# Finding the pressure at which CoSi2 (fluorite) reaches a target Fermi velocity

For CoSi2 (fluorite), the pressure giving a Fermi velocity of 7.61 ×10⁵ m/s within 0.02 ×10⁵ m/s is located with LDA calculations in FLEUR. Prior to these calculations, the structures were relaxed with PBE. Calculations are available only at 0, 3, 6 and 12 GPa.

The first run, at 0 GPa, gives 7.40 ×10⁵ m/s. The value from the first run, made at an extreme setting, is below the target. The search therefore moves to the settings on one side, starting with 3 GPa, which gives 7.50 ×10⁵ m/s. A linear estimate from the last two runs puts the target at about 6.3 GPa. The nearest setting available is 6 GPa, which gives 7.60 ×10⁵ m/s. The target of 7.61 ×10⁵ m/s is thus met within tolerance, after three runs.